Calculations with PET-MAD-S 1.6, run in UPET, are used here to find which of 9 crystals of space group C2/m has a Young's modulus of 68 GPa, within a tolerance of 10 GPa, testing one candidate at a time.

For each of the candidates, the mean nearest-neighbour distance is known from previous calculations:

| candidate | mean nearest-neighbour distance (Å) |
|---|---|
| ZrTiNb2N4 | 2.17 |
| Sr4NbAlO8 | 2.11 |
| Ge7Se5S2 | 2.68 |
| ScAl4InN6 | 2.03 |
| Mg5Al2 | 2.86 |
| TaWSi2Ge2 | 2.68 |
| Y2AlGe2Sn | 2.84 |
| Zr4Hf2CN5 | 2.28 |
| Hf3C2N | 2.29 |

Previous results for crystals of space group C2/m point to a pattern. Those with a larger mean nearest-neighbour distance tend to have a lower Young's modulus, and this pattern steers the search. The first candidate is Y2AlGe2Sn, whose Young's modulus comes out at 103 GPa. The result is above the target. Turning to a crystal with a larger mean nearest-neighbour distance, we pick Mg5Al2 (2.86 Å) and get 63 GPa. That result lies within the tolerance, which makes this crystal the one being sought. The search ends after two runs.